### Selecting one of the crystals that contain germanium by its density of states near the Fermi level

Among 11 crystals that contain germanium, we look for one with a density of states near the Fermi level of 0.556 states/eV per atom within 0.020 states/eV per atom. The density of states near the Fermi level is calculated for one candidate at a time with PBEsol in GPAW 26.7.0. The table below gives the volume per atom of each candidate. All values come from earlier calculations.

| candidate | volume per atom (Å³) |
|---|---|
| PdPt5Ge3 (Amm2) | 15.100 |
| PdIrGe (P6_3/mmc) | 14.319 |
| SiGeSn2 (C222) | 21.764 |
| SiGe5C2 (P3m1) | 16.754 |
| GePbP2 (I-42d) | 22.983 |
| Si4Ge3C (Amm2) | 18.255 |
| TiGe2 (I4/mmm) | 15.739 |
| ZrTaSiGe (Pm) | 16.652 |
| Ge5Sn (I-4m2) | 24.781 |
| PtGe2 (I4/mmm) | 16.791 |
| TiNbGe4 (F222) | 15.685 |

For crystals that contain germanium, earlier results link the volume per atom to the density of states near the Fermi level. Those with a larger volume per atom mostly have a lower density of states near the Fermi level. The search makes use of this trend.

1. The first calculation, for Ge5Sn, gives 0.045 states/eV per atom.
2. Too low a result calls for a smaller volume per atom. The candidate Si4Ge3C, at 18.255 Å³, gives 0.134 states/eV per atom.
3. This result is too low, so the next candidate should have a smaller volume per atom. It is PdPt5Ge3, with a volume per atom of 15.100 Å³, and gives 0.213 states/eV per atom.
4. The result is below the target. A smaller volume per atom is chosen next: PdIrGe, with 14.319 Å³, which gives 0.538 states/eV per atom.

The crystal therefore meets the target. No further candidates were examined.